In this example, the biaxial strain in the (001) plane is sought at which the density of AlAs (zinc blende) reaches 3.863 g/cm³, within 0.010 g/cm³. The question is answered by calculations with LDA in SIESTA. Runs are restricted to a fixed set of settings, namely -4.5, -3, -1.5 and 0 %.

The search is started at 0 %, where 3.738 g/cm³ is obtained.

A value that is too low has been obtained. As stretching a crystal usually lowers its density, the next run is made at -3 %. This run yields 3.861 g/cm³.

The required accuracy has been reached, and the search is finished with two runs.